Goal: find the thickness of a film with (100) faces at which the density of states near the Fermi level of Ti2N (rutile) reaches 1.086 states/eV per atom, within 0.030 states/eV per atom. We run PBE calculations in VASP. The setup allows runs at 5, 7.4, 9.9 and 12.4 Å and at no other settings.

We begin with 12.4 Å, which yields 0.891 states/eV per atom.

The first run sits at an end of the available settings and comes out too low. That leaves settings on one side only. Next is 7.4 Å, which gives 1.203 states/eV per atom.

Since the results at 7.4 Å and 12.4 Å bracket the target, we try 9.9 Å, which lies in between, and get 1.070 states/eV per atom.

This is within the tolerance, so the search stops here.